The question: which of 9 vanadium-doped crystals has a substitution energy of 1.17 eV, within 0.20 eV? We calculate the substitution energy with r2SCAN+D3(BJ)-ATM in the unnamed code, one candidate at a time. From earlier calculations we already know the change in volume per atom of each candidate:

```json
[
  {"candidate": "HfO2", "crystal structure": "P4_2/nmc", "defect": "V-doped, cell of 48 atoms", "change in volume (%)": 0.186},
  {"candidate": "GeSnO4", "crystal structure": "Cmmm", "defect": "V-doped, cell of 24 atoms", "change in volume (%)": 0.613},
  {"candidate": "TiS2", "crystal structure": "CdI2 type", "defect": "V-doped, cell of 27 atoms", "change in volume (%)": -0.903},
  {"candidate": "GaN", "crystal structure": "wurtzite", "defect": "V-doped, cell of 48 atoms", "change in volume (%)": 0.348},
  {"candidate": "TaW2Si6", "crystal structure": "C2/m", "defect": "V-doped, cell of 45 atoms", "change in volume (%)": -0.859},
  {"candidate": "K3NaSe2O8", "crystal structure": "P-3m1", "defect": "V-doped, cell of 42 atoms", "change in volume (%)": 0.721},
  {"candidate": "TaAs", "crystal structure": "I4_1md", "defect": "V-doped, cell of 36 atoms", "change in volume (%)": -0.644},
  {"candidate": "Sr2ZnMoO6", "crystal structure": "I4/m", "defect": "V-doped, cell of 40 atoms", "change in volume (%)": -1.526},
  {"candidate": "Nb2O5", "crystal structure": "C2/c", "defect": "V-doped, cell of 28 atoms", "change in volume (%)": -1.694}
]
```

Among vanadium-doped crystals, a larger change in volume per atom mostly goes with a lower substitution energy, according to earlier results. That helps us pick the next candidate.

The first candidate, V-doped K3NaSe2O8, comes out at −3.77 eV. Below the target, so we choose V-doped Sr2ZnMoO6, whose change in volume per atom of −1.526 % is smaller, and obtain 0.95 eV. The last two results, joined by a straight line, suggest a change in volume per atom of about −1.631 %. Nearest among the rest is V-doped Nb2O5 with −1.694 %, and it comes out at 1.78 eV. Let's close this search. Our rule and the runs so far tell us the right crystal should sit between −1.694 % and −1.526 % in change in volume per atom. There is no remaining candidate in that interval. Of everything we computed, V-doped Sr2ZnMoO6 came closest, with 0.95 eV.